The target was a mean nearest-neighbour distance of 2.536 Å, within 0.010 Å, and the candidates were 10 crystals that contain cobalt. I calculated them one at a time with PBEsol in GPAW.

For every candidate the mean atomic mass was already available, as listed below.

| candidate | structure | mean atomic mass (u) |
|---|---|---|
| HfCo6Si3Ge3 | P-6m2 | 64.17 |
| TaNb2Al7Co2 | Cm | 56.13 |
| AlCo3 | P-6m2 | 50.95 |
| Ta7Co6 | R-3m | 124.63 |
| Co3Cu2Ru | Pmmm | 67.49 |
| TaAl2CoNi2 | Amm2 | 68.54 |
| CoNiSn8 | C222 | 106.73 |
| Mg2Co3Cu3C2 | P-4m2 | 44.01 |
| Co2SiGe | P4/mmm | 54.65 |
| Co3Cu | P-6m2 | 60.09 |

In earlier results for crystals that contain cobalt, the mean nearest-neighbour distance was mostly larger when the mean atomic mass was higher, which I used to pick the next candidate. My first pick was Mg2Co3Cu3C2, with a result of 2.052 Å. Since the value was too low, I went for Ta7Co6, with a higher mean atomic mass of 124.63 u. It came out at 2.532 Å. That was it: Ta7Co6 came out at 2.532 Å, meeting the target of 2.536 Å. The search took two runs.